The question here is which of 8 crystals of space group I-4m2 has a basal-plane product of resistivity and mean free path of 18.34 ×10⁻¹⁶ Ω m², within 0.40 ×10⁻¹⁶ Ω m². We calculate the basal-plane product of resistivity and mean free path one candidate at a time with PBEsol in the unnamed plane-wave code.

Earlier calculations give us the volume per atom of every candidate, as listed here:

```
candidate  volume per atom (Å³)
TaAl2Ru                   14.96
TiPtRuSi2                 14.92
WMoN                      11.83
HfPtRuSi2                 15.22
ZrPtRuSi2                 15.36
CoNiCuMo                  11.62
VWC                       11.62
TiCu2Ag                   13.88
```

To choose the next candidate, we lean on earlier results for crystals of space group I-4m2, which show that those with a larger volume per atom mostly have a larger basal-plane product of resistivity and mean free path. We start with TaAl2Ru, and its basal-plane product of resistivity and mean free path comes out as 28.25 ×10⁻¹⁶ Ω m². The result exceeds the target. The next choice, CoNiCuMo, has a smaller volume per atom of 11.62 Å³ and gives 6.91 ×10⁻¹⁶ Ω m². A straight line through the last two results puts the target at a volume per atom of about 13.41 Å³. Of the crystals left, TiCu2Ag comes closest with 13.88 Å³, and it gives 9.10 ×10⁻¹⁶ Ω m². As the result falls short of the target, TiPtRuSi2, with a larger volume per atom of 14.92 Å³, is calculated next and gives 15.25 ×10⁻¹⁶ Ω m². One thing to write down before we move on: this search finished without a hit. The rule we searched by and the numbers so far both point to a volume per atom between 14.92 Å³ and 14.96 Å³, yet none of the candidates left untried has one in that range. Of everything we ran, TiPtRuSi2 came closest, at 15.25 ×10⁻¹⁶ Ω m².